This entry records a search among 9 crystals that contain arsenic for one with a minimum direct gap of 1.1 eV, to within 0.1 eV. Candidates are calculated one after another using PBEsol in GPAW.

Earlier calculations provide the volume per atom for every candidate, as given in the following table.

```
candidate,volume per atom (Å³)
CaMg2As2 (P-3m1),22.98
K3Na3Li6As4 (Cm),25.86
Li7TaAs4 (C2/c),18.44
K4CdAsP (R3m),36.12
K4AgAuSbAs (Cm),30.77
MgSnAsP (I2_12_12_1),26.07
Sr4As2O (I4/mmm),26.87
K2Ca2SbAs (P4mm),35.16
KAs4BrO6 (P6/mmm),18.03
```

For crystals that contain arsenic, previous results indicate that the minimum direct gap is mostly smaller when the volume per atom is larger. This is used to order the candidates.

For CaMg2As2, the first candidate, the calculation gave 1.6 eV.

Too high. Following the rule of thumb, Sr4As2O was chosen next for its larger volume per atom of 26.87 Å³, and it gave 1.2 eV.

The result matches the target of 1.1 eV, so this is the crystal that was looked for. The search took two runs.